Finding a crystal with a set electron affinity among films that contain arsenic

The goal is an electron affinity of 4.7 eV, to within 0.1 eV, among 11 films that contain arsenic. Candidates are calculated one after another with PBEsol in Quantum ESPRESSO 7.5. Previous calculations provide the band gap for each candidate, shown in the table.

| candidate | crystal structure | film | band gap (eV) |
|---|---|---|---|
| CdSnAs2(110) | I-42d | 6.5 Å | 0.25 |
| GaIn3AsN3(11-20) | P3m1 | 3.6 Å | 1.37 |
| GaTlAsP(11-20) | R3m | 6.2 Å | 0.40 |
| As2Te2S(010) | Cm | 3.9 Å | 1.21 |
| GaIn2SbAs2(11-20) | P3m1 | 4.3 Å | 1.33 |
| Al3Ga2As3P2(010) | Cm | 7.9 Å | 1.09 |
| InAs(110) | zinc blende | 4.3 Å | 1.49 |
| Al3Ga3Sb2As3P(010) | Cm | 18.4 Å | 0.64 |
| AlInAs2(100) | Pmn2_1 | 8.3 Å | 1.14 |
| GaAs(11-20) | wurtzite | 4.0 Å | 1.73 |
| KSn2AsBr2(11-20) | P-6m2 | 8.3 Å | 0.51 |

Guide for the choice: in earlier results for films that contain arsenic, the electron affinity was mostly smaller where the band gap was larger.

The first candidate is Al3Ga2As3P2(010), with an electron affinity of 4.3 eV. Since that is too low, Al3Ga3Sb2As3P(010), with a smaller band gap of 0.64 eV, is next. Result: 4.3 eV. Below the target. Next is CdSnAs2(110), whose band gap is smaller at 0.25 eV, with a result of 4.7 eV. This crystal matches the target value 4.7 eV, so the search stops after three runs.